**Looking among crystals of three elements for one with a given density**

Among 15 crystals of three elements, which one reaches a density of 6.970 g/cm³, within 0.200 g/cm³? Candidates are calculated one by one with PBEsol in VASP 6.6.1.

The table lists the known mean atomic mass for each candidate.

\begin{tabular}{lr}
\hline
candidate & mean atomic mass (u) \\
\hline
LaOF (R-3m) & 58 \\
TaNbMo2 (C2/m) & 116 \\
LuZrN2 (R-3m) & 74 \\
Al2CuAg (Heusler) & 56 \\
CaRh2P2 (I4/mmm) & 62 \\
ZnNiO2 (Cm) & 39 \\
Nb4WSi5 (R-3m) & 70 \\
TiWGe2 (Pmm2) & 94 \\
MgInBr3 (Pnma) & 76 \\
Nb2SiS (Imm2) & 61 \\
Y3AlO6 (R3) & 39 \\
MnNiSi (P6\_3/mmc) & 47 \\
SiPbSb2 (R3m) & 120 \\
Zr2GaBi (Amm2) & 115 \\
BaSiO3 (Amm2) & 43 \\
\hline
\end{tabular}

Among crystals of three elements, a higher mean atomic mass mostly goes with a higher density, at least in earlier results. That is a useful guide here. For Y3AlO6, the first candidate, the calculation gives 5.191 g/cm³. Too low. Moving to a higher mean atomic mass, the next candidate is CaRh2P2 at 62 u, giving 6.684 g/cm³. From a linear estimate, the target should be near a mean atomic mass of 66 u. Among the remaining crystals, Nb4WSi5 (70 u) is closest and gives 7.077 g/cm³. With that, the search is over, since this crystal meets the target within tolerance.